**Crystals that contain oxygen: locating a crystal with a prescribed band gap**

We searched 17 crystals that contain oxygen for a crystal whose band gap equals 5.0 eV to within 0.2 eV, calculating one candidate at a time with HSEsol in VASP. Structural relaxation had been carried out beforehand with PBE, and those structures were used without change.

The table below lists the mean atomic mass, known in advance for each candidate.

| candidate | mean atomic mass (u) |
|---|---|
| LaY2ScO6 (P3m1) | 45.77 |
| TiGeAs2O (P2_1) | 57.27 |
| Au2BiAsO8 (C2) | 67.15 |
| ZrHfO4 (P-4m2) | 55.62 |
| SiGeO4 (P6_3) | 27.45 |
| Si2CO6 (C222) | 18.24 |
| HfTi2GeO8 (Cm) | 39.57 |
| SnO2 (P4_2/nmc) | 50.24 |
| LaIrPb2O6 (R-3) | 84.15 |
| HfO2 (I4_1/amd) | 70.16 |
| LaTi2AgO6 (P4/mmm) | 43.85 |
| Li3TaO4 (Pmn2_1) | 33.22 |
| BaSrTi2O6 (Pm) | 41.67 |
| SrAl2PbO6 (Imm2) | 44.48 |
| HfGeO4 (P2_1/c) | 52.52 |
| ZrTi3O8 (P3m1) | 30.23 |
| SiGeO4 (C2) | 27.45 |

Earlier results for crystals that contain oxygen had shown a tendency for those with a higher mean atomic mass to have a smaller band gap, and the search made use of this. Starting with Li3TaO4, we obtained 6.7 eV. The value was above the target. A crystal with a higher mean atomic mass, LaY2ScO6 at 45.77 u, was calculated next and yielded 5.1 eV. This matched the target of 5.0 eV within the tolerance, so this crystal was the one being looked for.